# Locating the pressure at which MoSeO4 (Cmmm) attains a given volume per atom

The aim here is to find the pressure for which MoSeO4 (Cmmm) has a volume per atom of 11.171 Å³, within 0.020 Å³, using LDA calculations in CP2K. Runs are limited to 0, 2.5, 5 and 7.5 GPa, and no intermediate settings are available.

We begin at 5 GPa, which gives 11.037 Å³.

Physically, pressure lowers the volume per atom. As the value so far is too low, the next run was made with 0 GPa, which yields 11.298 Å³.

Drawing a straight line through the two most recent points gives about 2.4 GPa for the target. The closest setting we can use is 2.5 GPa, and it yields 11.162 Å³.

This lies within the tolerance, and the search is complete after three runs in total.